At what biaxial strain in the (11-20) plane does ZrAlNi (P-62m) reach a volume per atom of 15.999 Å³, within 0.030 Å³? I worked it out with PBE calculations in VASP. My runs are limited to -1, 0, +1 and +2 %, with nothing in between.

First I tried -1 %. That gives 15.905 Å³.

At this point the value is too low. Since stretching a crystal usually gives it more volume, I moved to 0 %, which gave 16.079 Å³.

Between the neighbouring settings -1 % and 0 %, the result crosses 15.999 Å³, yet both miss the tolerance. The best I have is 0 %, at 16.079 Å³. If you draw a straight line between the two, it reaches 15.999 Å³ at about -0.5 %.